## Screening crystals that contain aluminium to match a target formation energy

In this example we had 11 crystals that contain aluminium and wanted to find one with a formation energy of −0.21 eV/atom, within 0.04 eV/atom. We calculated the formation energy with PET-OMat-S in UPET, one candidate at a time.

The mean nearest-neighbour distance of each candidate was already known from earlier calculations. We listed these values in the table below.

| candidate | structure | mean nearest-neighbour distance (Å) |
|---|---|---|
| ScAl2InN4 | P2/m | 2.12 |
| Al4CoNi2Rh | Fmm2 | 2.50 |
| TaAl2C2 | P6_3/mmc | 2.10 |
| YAlN2 | R3m | 2.00 |
| NbMn2Al | Heusler | 2.60 |
| Al3FeCo4 | Im-3m | 2.47 |
| Al2InAs3 | Imm2 | 2.51 |
| Al4Ga2Sb3AsP2 | Pm | 2.50 |
| YScAl8In2N12 | Cm | 1.95 |
| AlInSbAs | P222_1 | 2.62 |
| Al2GaN3 | Cm | 1.91 |

We used a trend seen in earlier results for crystals that contain aluminium: those with a larger mean nearest-neighbour distance mostly had a higher formation energy. This guided which candidate we picked. Our first calculation was for Al4Ga2Sb3AsP2, which gave −0.26 eV/atom. Since the value was too low, the next candidate needed a larger mean nearest-neighbour distance. We took Al2InAs3 (2.51 Å), which gave −0.39 eV/atom. The calculation for Al2InAs3 moved away from the target. This went against the rule of thumb, so the mean nearest-neighbour distance did not tell the whole story. The search continued. We were below the target. Following the rule of thumb, we tried AlInSbAs, whose mean nearest-neighbour distance of 2.62 Å is larger. The result was −0.21 eV/atom. This crystal met the target of −0.21 eV/atom within the tolerance, so we stopped.